Calculations with MACE-MPA-0 in MACE determine the biaxial strain in the (100) plane that brings the volume per atom of CaZrTa2O8 (C2) to 12.04 Å³ within 0.01 Å³. The available settings are limited to -1.5, -1, -0.5 and 0 %.

The first run, at 0 %, gives 12.13 Å³. -0.5 % comes next, because the value is too high and stretching a crystal usually gives it more volume. It yields 12.05 Å³. That matches 12.04 Å³ within tolerance, and the search stops here, after two runs.